Volume per atom of TaNb5AsP5 (Cm) as a function of biaxial strain in the (010) plane

Goal: find the biaxial strain in the (010) plane at which the volume per atom of TaNb5AsP5 (Cm) reaches 16.487 Å³, within 0.020 Å³. Calculations with PET-MAD-S 1.6 in UPET 0.3.1. The grid of settings is fixed at 0, +0.75, +1.5 and +2.25 %, so every run has to use one of these.

The first calculation, at 0 %, returns 16.191 Å³. Current result: too low. Because stretching a crystal usually gives it more volume, +1.5 % is the setting to try next. The run gives 16.487 Å³. The target is met within tolerance after two runs. No further runs.